To answer at which pressure the lattice parameter a of AlGa2P3 (I-4m2) reaches 3.79 Å within 0.01 Å, runs with PBE in CP2K are carried out. Only the settings 0, 2, 4 and 8 GPa were available for the runs.

The first run, at 0 GPa, gives 3.90 Å. It is known that pressure usually shortens the lattice parameters. With the present value too high, the next run therefore uses 4 GPa, which yields 3.84 Å. Linear estimation from the last two runs gives about 7.3 GPa. Of the available settings, 8 GPa lies nearest, and it yields 3.79 Å. This is within the tolerance, so the search ends here.